Share of Bi replaced by Sb as a means of adjusting the lattice parameter b of Bi2Te2Se (single layer)

The aim was to find the share of Bi replaced by Sb that brings the lattice parameter b of Bi2Te2Se (single layer) to 7.3901 Å, within 0.0100 Å. The calculations used PBE in VASP. Calculations are available only at 0, 25, 50, 75 and 100 %.

A first calculation at 50 % yielded 7.4443 Å. The result exceeded the target. A second run at 0 % was needed to see which way to move, and it gave 7.5361 Å.

Drawing a straight line through the last two results gives about 80 % for the target. The closest setting available, 75 %, gave 7.3862 Å. This lies within the tolerance of the target value. No further runs are needed.